Setting the lattice parameter c of GeO2 (rutile) by varying the pressure

The question is which pressure gives GeO2 (rutile) a lattice parameter c of 2.8733 Å, with a tolerance of 0.0020 Å. PET-OMat-S calculations in UPET 0.3.1 settle it. Runs are restricted to 0, 5, 10 and 15 GPa, and the search is confined to these settings.

First, 0 GPa: the run gives 2.9035 Å.

It is known that pressure usually shortens the lattice parameters. Because the current value is too high, the next run used 10 GPa and obtained 2.8834 Å.

Drawing a straight line through the last two results puts the target near 15.0 GPa. The run at 15 GPa, the nearest setting, gives 2.8730 Å.

This is within the tolerance. The search is complete after three runs.